The task is to find the strain along [1-100] under uniaxial stress that brings the volume per atom of SnSeS (P3m1) to 24.299 Å³, within 0.020 Å³. Each run is a calculation with PET-MAD-S 1.6+D3(BJ) in UPET. Calculations are available only at the following settings: -1.2, 0, +1.2 and +2.4 %.

At 0 %, the starting point, the value is 24.419 Å³.

So far the result is too high. It is known that stretching a crystal usually gives it more volume. The search therefore moves to -1.2 %. The value there is 24.299 Å³. This is within the tolerance. No further run is needed.